Search over biaxial strain in the (0001) plane for a target minimum direct gap in AlGa2InO6 (R3)

The question is at which biaxial strain in the (0001) plane the minimum direct gap of AlGa2InO6 (R3) reaches 4.859 eV, within 0.010 eV. Calculations with PBE0@PBE in GPAW answer it. The input structures had been relaxed with PBE. Runs are available only at -0.5, 0, +0.5 and +1 %.

At +0.5 %, the first run gives 4.749 eV. This is too low. One run does not show which way to go, so a second run is made at 0 %. It gives 4.862 eV. No further runs are needed. The tolerance is met. An exact value of 4.859 eV would lie at about +0.013 %, by interpolation between the runs.